# Search for the share of Ti replaced by Sn that yields a target lattice parameter c in TiO2 (P6_222)

The share of Ti replaced by Sn required for the lattice parameter c of TiO2 (P6_222) to reach 6.46 Å, within a tolerance of 0.02 Å, is located by a series of PBE runs in CP2K. Calculations were restricted to 0, 33.3, 66.7 and 100 %.

A value of 6.64 Å results from the initial calculation at 100 %.
The value from the first run at an extreme setting was found to be too high, which left settings on one side only. 66.7 % was taken next and gave 6.52 Å.
The change was in the correct direction yet insufficient. A run further along, at 0 %, yields 6.33 Å.
A linear estimate from the last two runs places the target near 46 %, so the closest available setting, 33.3 %, is used next and yields 6.45 Å.
The result falls within the tolerance, and the search was terminated at this point.